## Screening films with (100) faces by electron affinity

Among 10 films with (100) faces, I looked for one with an electron affinity of 3.902 eV to within 0.070 eV, running revPBE in GPAW on one candidate after the other. These runs start from structures that had already been relaxed with PBE. The band gap of each candidate is already known from earlier calculations:

<table>
<tr><th>candidate</th><th>crystal structure</th><th>film</th><th>band gap (eV)</th></tr>
<tr><td>MgSiN2(100)</td><td>Pna2_1</td><td>13.3 Å</td><td>2.26</td></tr>
<tr><td>Li3AgBrCl3(100)</td><td>I4mm</td><td>12.9 Å</td><td>2.69</td></tr>
<tr><td>AlGa4P5(100)</td><td>Imm2</td><td>3.9 Å</td><td>2.09</td></tr>
<tr><td>Al4Ga2Sb3As3(100)</td><td>–</td><td>8 Å, Sb at the surface</td><td>0.63</td></tr>
<tr><td>ZrO2(100)</td><td>P4_2/nmc</td><td>3.6 Å</td><td>3.62</td></tr>
<tr><td>Al2GaAs3(100)</td><td>–</td><td>8 Å, As at the surface</td><td>1.19</td></tr>
<tr><td>ZnGeN2(100)</td><td>Pna2_1</td><td>8.3 Å</td><td>1.12</td></tr>
<tr><td>YClO(100)</td><td>P4/nmm</td><td>9.8 Å</td><td>4.25</td></tr>
<tr><td>GaPSe4(100)</td><td>I-4</td><td>9.0 Å</td><td>1.26</td></tr>
<tr><td>Ta2O5(100)</td><td>Pmmn</td><td>9.7 Å</td><td>2.09</td></tr>
</table>

The choice follows a trend seen in earlier results for films with (100) faces: those with a larger band gap mostly have a smaller electron affinity. For ZnGeN2(100), the first candidate, the result is 4.311 eV. Too high. The next candidate is GaPSe4(100), whose band gap is larger at 1.26 eV, and it gives 4.154 eV. To bring the value down, the next candidate has a larger band gap: Ta2O5(100) (2.09 eV). The result is 3.934 eV. That result is within the tolerance of the target, so this is the crystal the search was after.